### Finding the pressure that gives Ge6Te2Se3S (C2/m) a target lattice parameter c

For Ge6Te2Se3S (C2/m), the lattice parameter c should come to 8.0779 Å, within 0.0100 Å. Calculations with PET-OMat-S in UPET determine the pressure needed. Calculations are available only at the following settings: 0, 1.5, 3 and 4.5 GPa.

A first calculation at 0 GPa yields 8.2240 Å. The value so far is too high. Since pressure usually shortens the lattice parameters, the next run moves to 3 GPa, which gives 8.0143 Å.

The linear estimate from the last two runs is about 2.1 GPa. We take 1.5 GPa, the nearest setting available, and obtain 8.0798 Å. Here the result meets the tolerance, and the search ends.